Target: density of 6.189 g/cm³ for Ga2Ge2Te5 (P-3m1), within 0.003 g/cm³. Setting to vary: biaxial strain in the (0001) plane. Calculations with rev-vdW-DF2 in VASP. The available settings are 0, +1, +2 and +3 %. Nothing in between can be run.

Initial setting +3 %. Got 6.180 g/cm³. The result is too low. From physics, stretching a crystal usually lowers its density. So the search goes to +1 %. It gives 6.224 g/cm³. Bracketed between +1 % and +3 %. At +2 %: 6.188 g/cm³. The result is within the tolerance. The search is finished after three runs. For exactly 6.189 g/cm³, interpolation gives about +1.97 %.